Identifying a crystal with a target ionisation energy among films with (010) faces that contain nitrogen

We sought, among 13 films with (010) faces that contain nitrogen, a crystal with an ionisation energy of 6.23 eV to within 0.10 eV. Candidates were calculated one after another with PBE using GPAW. Prior to these calculations, the geometries were relaxed with PBEsol.

For each candidate, the band gap is already available from earlier calculations and is given in the table below.

| candidate | crystal structure | film | band gap (eV) |
|---|---|---|---|
| Al4Ga3In2N9(010) | – | 14 Å, In at the surface | 0.333 |
| Al2GaInN4(010) | – | 12 Å, Ga at the surface | 1.364 |
| ScAl2InN4(010) | – | 12 Å, Sc at the surface | 1.241 |
| YScIn2N4(010) | – | 9 Å, Y at the surface | 1.387 |
| Ge2SiN4(010) | P2_1/m | 7.6 Å | 1.039 |
| Si2GeN4(010) | P2_1/m | 5.9 Å | 1.691 |
| AlGaB2N4(010) | Cm | 7.1 Å | 2.095 |
| ScGaIn2N4(010) | – | 9 Å, Ga at the surface | 0.302 |
| Sc2Al4Ga3N9(010) | – | 14 Å, Sc at the surface | 1.420 |
| Zn2NCl(010) | Pna2_1 | 10.9 Å | 2.174 |
| YAl2InN4(010) | – | 12 Å, Y at the surface | 0.917 |
| ZnGeN2(010) | Pna2_1 | 9.6 Å | 1.683 |
| AlBN2(010) | Pmc2_1 | 10.0 Å | 2.109 |

The choice of candidates was guided by earlier results for films with (010) faces that contain nitrogen, in which a larger band gap mostly goes with a higher ionisation energy.

1. The search started with AlBN2(010), whose ionisation energy comes out as 5.23 eV.
2. With the value below the target, the search moved to Zn2NCl(010), a crystal with a larger band gap (2.174 eV), which gives 6.27 eV.

This agrees with the target of 6.23 eV within the tolerance, so this crystal is the one sought, identified after two runs.